The question is which share of Al replaced by Ga brings the density of Al2O3 (R-3c) to 5.71 g/cm³, within 0.10 g/cm³. Calculations with SevenNet-0 in SevenNet answer it. Runs are available only at 0, 25, 50, 75 and 100 %.

The search begins at 0 %, with a result of 3.87 g/cm³. The first run used the setting at one end of the range, and its value came out too low. That leaves only the settings on one side, so 50 % is tried next. It gives 5.14 g/cm³. A straight line through the last two runs reaches the target at about 72 %. The nearest available setting, 75 %, gives 5.67 g/cm³. The result lies within tolerance. Total: three runs.